# Tuning the volume per atom of MoTeO6 (P4/mmm) by pressure

Which pressure gives MoTeO6 (P4/mmm) a volume per atom of 14.15 Å³ within 0.02 Å³? Calculations with PET-OMAD-S in UPET answer this. The accessible settings are limited to 0, 1.5, 3 and 6 GPa.

Starting from 0 GPa gives 14.29 Å³.

The search moves to 1.5 GPa, because the value is too high and pressure lowers the volume per atom. The result there is 14.16 Å³. With the result this close to 14.15 Å³, within the tolerance, no further runs are needed. The search took two runs.